Here's the question. At what biaxial strain in the (100) plane does the density of Sc4TiPN4 (Cm) reach 4.51 g/cm³, within 0.02 g/cm³? We answer it with PBEsol calculations in VASP 6.6.1. The choices are -4.5, -3, -1.5 and 0 %. Those are the only settings we can run.

At -4.5 %, the result is 4.62 g/cm³. That's our starting point.

Our value is too high. Because stretching a crystal usually lowers its density, the next step is -1.5 %. It gives 4.41 g/cm³.

Draw a straight line through the last two runs. It hits the target at about -2.9 %. The nearest setting we can use is -3 %. There we get 4.52 g/cm³.

Close enough to 4.51 g/cm³. We can stop.

Here is the full list of runs, in the order they were done.

```
strain (%)  density (g/cm³)
-4.5                   4.62
-1.5                   4.41
-3                     4.52
```